The task is to find the pressure that gives NaLaSn2O6 (Fm-3m) a volume per atom of 12.86 Å³. The result may differ from the target by 0.04 Å³. Each run uses SevenNet-0+D3(BJ) in SevenNet. We can run calculations at the following settings only: 0, 2.5, 5, 7.5 and 10 GPa.

We begin with a run at 0 GPa. This gives 13.27 Å³.

At this point the value is too high. The relevant fact is that pressure lowers the volume per atom. This points to 5 GPa as the next setting. The run gives 12.88 Å³.

The result falls inside the tolerance. The search is complete.